Here we search 11 crystals that contain scandium for one whose formation energy comes to -3.1764 eV/atom within 0.1000 eV/atom. Calculations with PBE in GPAW 26.7.0 are run for one candidate at a time.

Before starting, it helps to look at the volume per atom of the candidates, which earlier calculations have already provided.

```json
[
  {"candidate": "ScGa2Au", "structure": "Heusler", "volume per atom (Å³)": 17.946},
  {"candidate": "Sc3GaGe", "structure": "Pm-3m", "volume per atom (Å³)": 25.223},
  {"candidate": "LaYSc2O6", "structure": "P-3m1", "volume per atom (Å³)": 14.465},
  {"candidate": "Sr2ScNbO6", "structure": "P4/mmm", "volume per atom (Å³)": 13.559},
  {"candidate": "ScInN2", "structure": "R3m", "volume per atom (Å³)": 15.222},
  {"candidate": "La2YScO6", "structure": "P3m1", "volume per atom (Å³)": 14.681},
  {"candidate": "ScAlBi2O6", "structure": "P4/mmm", "volume per atom (Å³)": 12.231},
  {"candidate": "Sc2Ni2Sn", "structure": "P4/mbm", "volume per atom (Å³)": 17.146},
  {"candidate": "Ba2ScTaO6", "structure": "Pmm2", "volume per atom (Å³)": 14.399},
  {"candidate": "ScInFeS4", "structure": "Imma", "volume per atom (Å³)": 21.206},
  {"candidate": "Sc2Si2O7", "structure": "C2/m", "volume per atom (Å³)": 11.843}
]
```

A useful guide here comes from earlier results for crystals that contain scandium. In these, a larger volume per atom is mostly found together with a higher formation energy, and we chose candidates accordingly.

We start with ScGa2Au. Its formation energy is -0.4110 eV/atom. That lies above the target, so we move to ScAlBi2O6, which has a smaller volume per atom of 12.231 Å³. The calculation gives -1.9732 eV/atom. That is too high. The next candidate should have a smaller volume per atom, so we choose Sc2Si2O7, with 11.843 Å³, and obtain -3.1120 eV/atom. This is the crystal we were looking for, so the search ends here after three runs.